A search among crystals of space group Immm for a prescribed effective hole mass

Objective: one of 9 crystals of space group Immm with an effective hole mass of 1.7 mₑ, to within 0.1 mₑ. Method: LDA in SIESTA 5.4.2, one candidate per run. Previously calculated band gaps for all candidates are as follows.

```
candidate	band gap (eV)
SiGe3O8	2.08
Ge3SnO8	0.90
TiGe3O8	1.46
Mg4CdO5	2.45
Sc2AlN3	0.30
Sc2TaNbO8	2.14
Sc4InN5	0.44
Mg5Se4S	1.79
Sc3Al2N5	0.43
```

Among crystals of space group Immm, previous calculations indicate that those with a larger band gap mostly have a larger effective hole mass, which is used to select the next candidate.

For Ge3SnO8, the first candidate, the calculated effective hole mass is 1.3 mₑ. The value falls short of the target. TiGe3O8, whose band gap is larger at 1.46 eV, is calculated next. It gives 1.4 mₑ. The last value lies below the target. Moving to a larger band gap, Mg5Se4S (1.79 eV) is calculated, and 0.6 mₑ is obtained. Contrary to the rule, the result for Mg5Se4S is further from the target. Band gap therefore does not fully control the result. Since the value is too low, we choose Mg4CdO5, whose band gap is larger, at 2.45 eV. Its result is 1.7 mₑ. This crystal meets the criterion. The search ends after four runs.